# Choosing the biaxial strain in the (001) plane for a target density in Si2Ge (Cm)

We want to know at what biaxial strain in the (001) plane the density of Si2Ge (Cm) comes to 3.392 g/cm³, give or take 0.004 g/cm³. To find out, we run Tersoff in LAMMPS 22 Jul 2025. Runs can only be done at the following settings: -0.75, 0, +0.75 and +1.5 %.

The first setting is 0 %, which gives 3.420 g/cm³.

The result so far is too high. Since stretching a crystal usually lowers its density, the next run uses +0.75 %, which gives 3.390 g/cm³. That is close enough to 3.392 g/cm³, and the search ends after two runs.